A crystal with a set band gap, sought among crystals that contain silicon

Target: a band gap of 2.251 eV, within 0.100 eV, among 11 crystals that contain silicon. Each candidate is calculated in turn with r2SCAN in VASP. Relaxation of the structures was done earlier, with PBEsol, a different method. Listed below is the mean atomic mass of each candidate, known beforehand.

```
candidate,structure,mean atomic mass (u)
SiO2,P4_12_12,20.03
ZrRuSi,P-62m,73.46
BeAg2SiO4,Pc,39.60
Si22GeSn,P1,33.72
Hf3SiSe8,C2/m,99.61
ZrSi5N8,Pm,24.55
TiSi3O8,Cmmm,21.68
NiSiBi2O6,R3,60.07
Si6C,R3m,25.79
CoPtSi,Pm,94.03
Ru2Si,Pnma,76.74
```

Earlier results for crystals that contain silicon show that those with a higher mean atomic mass mostly have a smaller band gap. This was used to guide the choice.

The first candidate is ZrRuSi, with a band gap of 0.000 eV.

Below target, so the next candidate has a lower mean atomic mass: BeAg2SiO4 at 39.60 u, giving 1.460 eV.

A straight line through the last two results puts the target at a mean atomic mass of about 21.26 u. Of those left, TiSi3O8 comes nearest (21.68 u) and gives 2.264 eV.

The crystal sought has been found.